**Hf2Ta3NbC6 (Pm): adjusting the biaxial strain in the (001) plane to obtain a set mean nearest-neighbour distance**

This search looked for the biaxial strain in the (001) plane that gave Hf2Ta3NbC6 (Pm) a mean nearest-neighbour distance of 2.2343 Å, within 0.0010 Å. The mean nearest-neighbour distance was calculated with r2SCAN, using the unnamed code. We were able to run the calculations at -3, -2, -1 and 0 % and at no other settings.

A first run was made at 0 %. It gave 2.2446 Å. At this point the value was too high. From physics, stretching a crystal usually moves its atoms apart. Following this, -1 % was run next and gave 2.2346 Å. This result was close enough to the target of 2.2343 Å, and the search was stopped after two runs.